## Crystals of four elements screened for a wanted formation energy

The aim was to find, among 8 crystals of four elements, a crystal with a formation energy of -2.620 eV/atom within 0.090 eV/atom. Calculations used PBEsol in VASP, one candidate after another. Earlier calculations give the mean nearest-neighbour distance of every candidate. These values are listed below.

```
candidate    structure  mean nearest-neighbour distance (Å)
ScAlCu2O4         C2/m                                 1.87
Co5PdSiGe2        Amm2                                 2.29
ZrHfPb2O6        Fm-3m                                 2.23
W2Mo2Si5Ge3       Amm2                                 2.61
Sr2ZrSnO6         Pmm2                                 2.19
TaNb2CN2         P-6m2                                 2.21
YCuTeO            Pmm2                                 2.26
BeCd4Te3Se2       Imm2                                 2.63
```

Earlier results for crystals of four elements show that those with a larger mean nearest-neighbour distance mostly have a higher formation energy. We used this to guide the choice.

We began with W2Mo2Si5Ge3, which gives -0.353 eV/atom. To lower the result, we chose Sr2ZrSnO6, whose mean nearest-neighbour distance is smaller (2.19 Å). This gives -2.845 eV/atom. A linear estimate places the target near a mean nearest-neighbour distance of 2.23 Å. The closest remaining candidate is ZrHfPb2O6, with 2.23 Å, which gives -2.577 eV/atom. This crystal meets the target of -2.620 eV/atom, and the search ends.